Among 12 crystals of space group P3m1, one with a minimum direct gap of 0.93 eV, within 0.04 eV, is sought. Calculations with WC in Elk are run one candidate at a time. All structures come from an earlier relaxation with r2SCAN.

The following table lists the candidates with their mean atomic mass, known beforehand.

| candidate | mean atomic mass (u) |
|---|---|
| Zn3Se2S | 64 |
| Pb2SeS | 131 |
| Cd5HgSe3S3 | 91 |
| Al3SbAs2 | 59 |
| Cd5PbSe3S3 | 92 |
| Al3Sb2As | 67 |
| Cd3Se2S | 88 |
| Al3AsP2 | 36 |
| AlInAsP | 62 |
| InAlN2 | 42 |
| AlInAs2 | 73 |
| AlInP2 | 51 |

For crystals of space group P3m1, earlier results link the mean atomic mass and the minimum direct gap. A higher mean atomic mass mostly means a smaller minimum direct gap. The choice of candidates follows this rule.

1. For Cd3Se2S, the first candidate, the calculated minimum direct gap is 0.46 eV.
2. Since the value is too low, we move to a lower mean atomic mass. The candidate is Al3Sb2As (67 u), which gives 0.37 eV.
3. Against the rule of thumb, Al3Sb2As gives a value further from the target. The mean atomic mass does not tell the whole story. We continue. Since the value is too low, we move to a lower mean atomic mass. The candidate is InAlN2 (42 u), which gives 0.94 eV.

This crystal meets the target. The search took three runs.